Goal: among 14 crystals of space group P4/mmm that contain platinum, one with a density of 15.11 g/cm³, within 0.40 g/cm³. The density is calculated per candidate with MACE-MPA-0 in MACE. The following table gives the known mean atomic mass for each candidate.

| candidate | mean atomic mass (u) |
|---|---|
| ZnPt | 130 |
| Fe2PdPt | 103 |
| Al2CuPt3 | 117 |
| ZnAlPt6 | 158 |
| Pt3Rh | 172 |
| Pt2B | 134 |
| GaCu6Pt | 81 |
| Fe3Co2Pt | 80 |
| Ti2AlPt | 79 |
| Mg2AgPt | 88 |
| FeNi2Pt3 | 126 |
| Fe3Ni4Pt | 75 |
| Pt5SiSn | 160 |
| Pt6PbSb | 187 |

Earlier results for crystals of space group P4/mmm that contain platinum show that those with a higher mean atomic mass mostly have a higher density. This guides the choice of the next candidate.

Starting with Pt5SiSn, we get 16.37 g/cm³. The value is too high. ZnAlPt6, with a lower mean atomic mass of 158 u, comes next and gives 17.33 g/cm³. ZnAlPt6 went the wrong way relative to the target. The mean atomic mass does not tell the whole story, so the search continues. We need a lower value and therefore a lower mean atomic mass. The next candidate, ZnPt (130 u), yields 14.83 g/cm³. The result matches the target of 15.11 g/cm³, so this is the crystal sought. The search ends after three runs.